The aim is a minimum direct gap of 1.40 eV, within 0.04 eV, among 11 crystals that contain phosphorus. Each candidate gets its own LDA calculation in GPAW. Structures were relaxed beforehand with PBE. The mean atomic mass of each candidate is already known and is listed below.

| candidate | mean atomic mass (u) |
|---|---|
| Al2InAs2P (Imm2) | 58 |
| Ga3InAsP3 (Cm) | 61 |
| AlGa2P3 (P3m1) | 43 |
| AlInAsP (R3m) | 62 |
| Au2AsPO8 (C2) | 52 |
| BP (R-3m) | 21 |
| Ga2InP3 (Cm) | 58 |
| AlInP2 (P-4m2) | 51 |
| Ga2InP3 (Cmc2_1) | 58 |
| AlGa2InP4 (Cm) | 51 |
| Zn3P2 (P4_2/nmc) | 52 |

For crystals that contain phosphorus, past results show a higher mean atomic mass usually together with a smaller minimum direct gap. Candidates are picked accordingly.

A first calculation on AlInAsP returns 0.83 eV. The result lies below the target, so the search moves to a lower mean atomic mass. AlInP2, at 51 u, gives 1.39 eV. This is the crystal we were looking for, so the search stops here.